We want to find the biaxial strain in the (001) plane at which the volume per atom of SiGeSn2 (P-4m2) reaches 28.990 Å³, within 0.080 Å³. We answer this with calculations using PBE in GPAW. The runs are limited to 0, +1.2, +2.4 and +3.6 %.

The first result, at 0 %, is 28.843 Å³. It is known that stretching a crystal usually gives it more volume. The current value is too low, so the next setting was +2.4 %. This run gave 29.622 Å³. The results at 0 % and +2.4 % are on either side of the target. We try +1.2 %, which lies between them. This gives 29.228 Å³. Between 0 % and +1.2 % there is no other setting. The target of 28.990 Å³ lies between their results, but neither is within the tolerance. The closest is 0 %, with 28.843 Å³. A linear estimate gives about +0.5 %.